**Setting the volume per atom of SiC (R3m) through the choice of strain along [0001] under uniaxial stress**

For SiC (R3m), the strain along [0001] under uniaxial stress giving a volume per atom of 10.63 Å³ within 0.01 Å³ is located with PBE calculations in VASP. Runs exist for -0.75, 0, +0.75 and +1.5 % and for no other setting.

Starting at 0 %, the result is 10.50 Å³. Because stretching a crystal usually gives it more volume, a value that is too low calls for +0.75 %. This gives 10.56 Å³. A linear estimate from the last two runs puts the target at about +1.62 %. The nearest setting available is +1.5 %, which gives 10.63 Å³. The target of 10.63 Å³ is thus met within tolerance, after three runs.